A search over the pressure for a target mean nearest-neighbour distance of Hf3GeO8 (Pmm2)

The aim is to find the pressure at which the mean nearest-neighbour distance of Hf3GeO8 (Pmm2) equals 1.9466 Å to within 0.0005 Å. I use PBEsol calculations carried out with VASP. The settings available to me were 0, 3, 6 and 12 GPa, and I have no results in between.

I begin at 0 GPa, where I find 1.9491 Å.

At this point my result was too high. It is known that pressure usually brings the atoms closer together, so the next setting I chose was 6 GPa, and it yielded 1.9439 Å.

The last two runs, joined by a straight line, put the target at roughly 2.9 GPa. At 3 GPa, the nearest available setting, I find 1.9464 Å.

The result agrees with 1.9466 Å within the tolerance, which concluded the search. In total I made three runs.